Search over pressure for MoS2 (R3m). Target density: 5.25 g/cm³ within 0.01 g/cm³. Each run is a PBE+D3(BJ) calculation in VASP. The available settings are 0, 0.5, 1, 1.5 and 2 GPa. No others can be run.

The search starts at 0.5 GPa, which gives 5.21 g/cm³.

The result is too low. From physics, pressure raises the density. That points to 1 GPa as the next setting. 1 GPa gives 5.26 g/cm³.

Done. 1 GPa, with 5.26 g/cm³. Total: two runs.

Interpolation between the runs puts exactly 5.25 g/cm³ at about 0.900 GPa.